The question here is which biaxial strain in the (001) plane gives LuVO4 (I4_1/amd) a density of 6.15 g/cm³, within 0.01 g/cm³. I calculated it with r2SCAN in the unnamed code. I have 0, +0.8, +1.6 and +2.4 % to choose from when setting up runs, and nothing in between.

I started at 0 %, which gives 6.29 g/cm³. The result so far is too high. Since stretching a crystal usually lowers its density, I moved to +0.8 %, which gives 6.22 g/cm³. A straight line through the last two runs reaches the target at about +1.60 %. The nearest setting available is +1.6 %, which gives 6.15 g/cm³. That is within the tolerance, so the search ends here.

For reference, I have collected all of these runs below in the order I ran them.

| strain (%) | density (g/cm³) |
|---|---|
| 0 | 6.29 |
| 0.8 | 6.22 |
| 1.6 | 6.15 |